For SnS2 (I-42d), the thickness of a film with (110) faces is sought at which its electron affinity comes to 4.625 eV, within 0.006 eV, by means of HSE06@PBE calculations performed with GPAW. The geometries were not relaxed anew here, but taken from an earlier relaxation with r2SCAN. Calculations are available only at 7.8, 9.7, 11.7 and 13.6 Å, so the answer can be given only in terms of these settings.

The first setting tried is 9.7 Å, which gives 4.599 eV. This is too low, and a single run does not show in which direction the setting should move, so a second run is made at 13.6 Å, giving 4.657 eV.

Since the target falls between the results at 9.7 Å and 13.6 Å, a setting between them, 11.7 Å, is tried next, giving 4.628 eV. This falls within the tolerance around the target of 4.625 eV, so the search closes after three runs.